Searching crystals of space group Pmn2_1 for a target volume per atom

Which of 12 crystals of space group Pmn2_1 has a volume per atom of 23.22 Å³, within 0.50 Å³? To find out, we calculate the volume per atom with r2SCAN in the unnamed plane-wave code for one candidate after another.

The following table lists the known mean atomic mass of each candidate.

<table>
<tr><th>candidate</th><th>mean atomic mass (u)</th></tr>
<tr><td>LuHO2</td><td>51.99</td></tr>
<tr><td>VWO4</td><td>49.80</td></tr>
<tr><td>GaAlN2</td><td>31.18</td></tr>
<tr><td>YSc3O6</td><td>31.98</td></tr>
<tr><td>NiPdSi2</td><td>55.32</td></tr>
<tr><td>NiAg2GeSe4</td><td>82.87</td></tr>
<tr><td>ZrTiSi2</td><td>48.82</td></tr>
<tr><td>ZnPbSe2</td><td>107.63</td></tr>
<tr><td>Ga2PN</td><td>46.11</td></tr>
<tr><td>YHO2</td><td>30.48</td></tr>
<tr><td>GaAlP2</td><td>39.66</td></tr>
<tr><td>ZrGeO4</td><td>37.98</td></tr>
</table>

Among crystals of space group Pmn2_1, a higher mean atomic mass has mostly gone with a larger volume per atom in earlier results. We use this to pick the next candidate. We start with Ga2PN. Its volume per atom is 15.38 Å³. Since the value falls short of the target, NiAg2GeSe4 was taken next because of its higher mean atomic mass of 82.87 u. The result is 23.55 Å³. So this is the crystal that was looked for, and no further candidates need to be checked.